Here's the question: at which biaxial strain in the (0001) plane does the minimum optical phonon frequency of HfS2 (CdI2 type) reach 187.9 cm⁻¹, to within 2.0 cm⁻¹? We answer it with MACE-MPA-0+D3(BJ) calculations in MACE 0.3.16. Before guessing, remember that the setting can only be -3, -1.5, 0, +1.5 and +3 %, because those are the runs we are able to do.

We start at 0 % and get 174.2 cm⁻¹. This falls short of the target. One result alone doesn't tell us which way to go, so a second run at +3 % follows and gives 155.3 cm⁻¹.

If the change were linear, the target would be at about −2.2 %. Nearest to that is −1.5 %, and the run there gives 181.2 cm⁻¹. A straight line through the last two runs hits the target at about −2.7 %. The nearest available setting is −3 %, and there we get 188.8 cm⁻¹. Here the result is inside the tolerance, and the search is done after four runs.

Putting it all together, this table has each run in sequence, first to last.

```
strain (%),min. optical phonon at Γ (cm⁻¹)
0,174.2
3,155.3
-1.5,181.2
-3,188.8
```